**Selection of a candidate from crystals of space group Pmm2 that contain sulfur on the basis of formation energy**

Which of 11 crystals of space group Pmm2 that contain sulfur has a formation energy of -0.7068 eV/atom within 0.0200 eV/atom? To answer this, candidates were calculated one after another using rVV10 as implemented in VASP. For all candidates, the mean atomic mass is available beforehand, as listed below.

```
candidate,mean atomic mass (u)
NbMoSe3S,76.3
WMoSn2S8,64.5
CrGaS2Br2,57.6
Nb2WMoSe6S2,83.6
Cd4Te2SeS,102.0
GaNiS2Br2,58.7
TiSnPb2S6,77.3
CrCoS2Br2,55.8
KSbTeS,80.1
TiGaS2Br2,56.9
AlGaS2Br2,53.4
```

For crystals of space group Pmm2 that contain sulfur, earlier calculations indicate that the formation energy is mostly higher where the mean atomic mass is higher. This relation informed the order in which candidates were examined.

1. The first calculation, for NbMoSe3S, yields a formation energy of -0.7775 eV/atom.
2. The result is under the target, so we moved to KSbTeS, a crystal with a higher mean atomic mass (80.1 u). Its value is -0.4712 eV/atom.
3. A linear estimate from the two most recent results places the target near a mean atomic mass of 77.2 u. The nearest remaining candidate is TiSnPb2S6, with 77.3 u, which yields -0.7188 eV/atom.

Its value matches the target of -0.7068 eV/atom within the tolerance, so this is the crystal being looked for.